Goal: an ionisation energy of 6.0 eV ± 0.1 eV among 15 films with (11-20) faces that contain selenium. Candidates are calculated one by one (PBE, VASP). Each structure was first relaxed with PBEsol. The table lists the band gap of every candidate, as known from earlier calculations.

```
candidate           crystal structure                    film  band gap (eV)
SnPbTeSe(11-20)                   R3m                   8.8 Å            0.7
Zn2Cd3Se2S3(11-20)                R3m                   6.1 Å            1.8
Ge2SnSe3(11-20)                  P3m1                   4.0 Å            1.0
CdSe(11-20)                  wurtzite                   8.6 Å            1.6
Sn5Se4S(11-20)                   R-3m                   8.4 Å            0.7
MgZnSe2(11-20)                      –  8 Å, Se at the surface            2.3
SnPb4TeSe4(11-20)                 R3m                   6.5 Å            0.4
Sc2TeSeO(11-20)                   R3m                   3.7 Å            1.4
CdPbSeS(11-20)                    R3m                   8.2 Å            1.3
GeSnTeSe(11-20)                   R3m                   8.4 Å            0.6
AlTlSeS(11-20)                    R3m                   7.3 Å            1.2
GePb4Te4Se(11-20)                 R3m                   4.4 Å            1.0
Cd2SeS(11-20)                    P3m1                   4.2 Å            2.3
ZnCdTeSe(11-20)                  P3m1                   6.4 Å            1.9
InCuSe2(11-20)                   P3m1                   6.1 Å            0.6
```

For films with (11-20) faces that contain selenium, earlier results link a larger band gap mostly to a higher ionisation energy. The next candidate is picked accordingly.

For ZnCdTeSe(11-20), tried first, the ionisation energy comes out at 5.6 eV. Below the target, so a larger band gap is needed: MgZnSe2(11-20), at 2.3 eV, gives 6.0 eV. This crystal is therefore the answer, found after two runs.